**Which of the crystals of space group C2 has the band gap we want?**

The task is to find, among 10 crystals of space group C2, a crystal whose band gap is 1.7 eV within 0.2 eV. I run PBEsol in VASP for one candidate after another. Earlier calculations give the mean nearest-neighbour distance for each candidate, as listed here.

```
candidate       mean nearest-neighbour distance (Å)
HfSiGe2O8                                      1.71
K2Ag2SiGeO6                                    1.93
AlGa3Ag4Te4Se4                                 2.53
ZrHf3Si6Ge2                                    2.64
Ta3Si5Ge                                       2.56
HfSiO4                                         1.70
Cd2Ge2AsP3                                     2.40
Zn2CuO3                                        1.95
Mg2ZnCdW4O16                                   1.89
Y4N3F3                                         2.24
```

Among crystals of space group C2, earlier results show that a larger mean nearest-neighbour distance mostly comes with a smaller band gap. So I use the mean nearest-neighbour distance to decide which candidate to try.

For ZrHf3Si6Ge2, the first candidate, I get a band gap of 0.0 eV. Since the value is too low, I move to Y4N3F3, whose mean nearest-neighbour distance is smaller at 2.24 Å. The result is 1.6 eV. So this crystal is the one I wanted, and I stop here.